A search for a wanted transverse speed of sound among crystals of three elements

Which of 8 crystals of three elements has a transverse speed of sound of 8.1 km/s, within 0.1 km/s? Calculations in UPET with PET-OMat-S answer this, one candidate after another. The volume per atom of every candidate is known from earlier calculations. It is shown below.

```
candidate  structure  volume per atom (Å³)
TiWC          Pna2_1                 12.64
TiAlC2          R-3m                 10.01
Al5Sb4P          R3m                 28.23
B2PN          Pmc2_1                  8.69
Ru3WSi2       P4/mmm                 13.36
V3MoC2         P-3m1                 11.36
Al4As3N         Pmm2                 19.47
MnGa2Cu       P4/mmm                 13.53
```

Earlier results for crystals of three elements show a pattern. Those with a larger volume per atom mostly have a lower transverse speed of sound. This guides our choice among them.

1. First, MnGa2Cu is calculated. Its transverse speed of sound is 2.4 km/s.
2. This is below the target. A smaller volume per atom should help. B2PN has a volume per atom of 8.69 Å³, and its result is 8.2 km/s.

This crystal meets the target within the tolerance. No further candidates are needed.